### WMo (Cmmm): the strain along [001] under uniaxial stress that gives a chosen volume per atom

This search looks for the strain along [001] under uniaxial stress that gives WMo (Cmmm) a volume per atom of 15.911 Å³, within 0.005 Å³. All runs use EAM in LAMMPS 22 Jul 2025. The available settings are 0, +0.5, +1 and +1.5 %. No others can be run.

First setting 0 %. The value comes out as 15.845 Å³. Stretching a crystal usually gives it more volume. The value so far is too low. So +0.5 % is tried next. It gives 15.877 Å³. The last two points on a straight line give about +1.03 % for the target. The run goes to +1 %, the nearest option, and gives 15.909 Å³. This is close enough. The search is complete after three runs.